This search looks among 11 crystals of space group C2/c for one whose band gap equals 2.1 eV, within 0.2 eV. Candidates are calculated one after the other with PBEsol in VASP 6.6.1. The table below lists the volume per atom of each candidate, taken from earlier calculations.

```
candidate	volume per atom (Å³)
LaScHf2O7	15.9
Ge2SnO6	13.4
Au2GeO2	15.6
Cd2P3Cl	22.0
Al2SiO5	8.5
Al2Si2O7	10.6
TaP4	16.9
ScCuW2O8	11.3
NbAg3O4	14.8
La2SO6	13.4
CeHfO4	12.5
```

Earlier results for crystals of space group C2/c show that those with a larger volume per atom mostly have a smaller band gap. The next candidate is chosen with this in mind.

The first calculation is for Cd2P3Cl. Its band gap comes out as 1.1 eV. The last result falls short of the target, so TaP4 is calculated next, with a smaller volume per atom of 16.9 Å³. It gives 0.0 eV. With TaP4, the result moved away from the target instead of toward it. The volume per atom is a useful guide but not a complete one, and the search continues. Since the value is too low, a candidate with a smaller volume per atom is chosen next. This is Ge2SnO6, whose volume per atom is 13.4 Å³, and its result is 2.2 eV. With this result inside the tolerance, the crystal is identified, and the workflow stops after three runs.